## Screening crystals of space group Pmc2_1 by minimum direct gap

The question is which of these 11 crystals of space group Pmc2_1 has a minimum direct gap of 1.0 eV, within 0.1 eV. The minimum direct gap is calculated with LDA in SIESTA 5.4.2, one candidate at a time.

Earlier calculations give the mean nearest-neighbour distance for every candidate, listed below.

```
candidate  mean nearest-neighbour distance (Å)
W2TeSe3                                   2.57
AgHS                                      1.75
InAlSb2                                   2.69
MgZnSe2                                   2.47
AlInP2                                    2.40
LiTeH                                     2.05
CdTiO3                                    1.99
LiHS                                      1.74
ZnCdTe2                                   2.66
MgCdTe2                                   2.77
InAlN2                                    1.94
```

In earlier results for crystals of space group Pmc2_1, the mean nearest-neighbour distance and the minimum direct gap mostly move in opposite directions. A larger mean nearest-neighbour distance therefore points to a smaller minimum direct gap, and that guides the choice.

For LiTeH, the first candidate, the result is 1.7 eV.

To bring the value down, the next candidate has a larger mean nearest-neighbour distance: AlInP2 (2.40 Å). The result is 1.6 eV.

Too high. The next candidate is InAlSb2, whose mean nearest-neighbour distance is larger at 2.69 Å, and it gives 0.6 eV.

Drawing a straight line through the last two results gives a mean nearest-neighbour distance of roughly 2.57 Å. The closest remaining match is W2TeSe3 at 2.57 Å, with a result of 1.0 eV.

That is within the tolerance, so this crystal is the one being looked for.